The question is which biaxial strain in the (0001) plane brings the strain normal to the plane of ScAlN2 (P3m1) to 1.837 %, within 0.500 %. Calculations with PET-OMAD-S in UPET answer it. The available settings are -3, -1.5, +1.5 and +3 %. No others can be run.

The search starts at +1.5 %. The result is -2.411 %. So far the result is too low. Since a crystal that is stretched in a plane usually gets thinner across it, the next setting is -3 %. It gave 3.525 %. A straight line through the last two runs reaches the target near -1.7 %. The nearest available setting is -1.5 %. It gives 1.845 %. This is close enough to 1.837 %. The search is complete.